Searching over the share of Al replaced by Sc for a wanted mean nearest-neighbour distance in AlN (zinc blende)

We look for the share of Al replaced by Sc that brings the mean nearest-neighbour distance of AlN (zinc blende) to 1.949 Å (tolerance 0.010 Å), calculating with PBE in VASP 6.6.1. Only a fixed set of settings can be run here: 0, 25, 50, 75 and 100 %.

A first run at 100 % comes out at 2.119 Å. We started at the end of the range, and the result came out too high. That leaves settings on one side only. Next is 50 %, which gives 1.981 Å. Closer, but not there yet. We continue to 25 % and get 1.946 Å. That matches 1.949 Å within the tolerance, so no more runs are needed.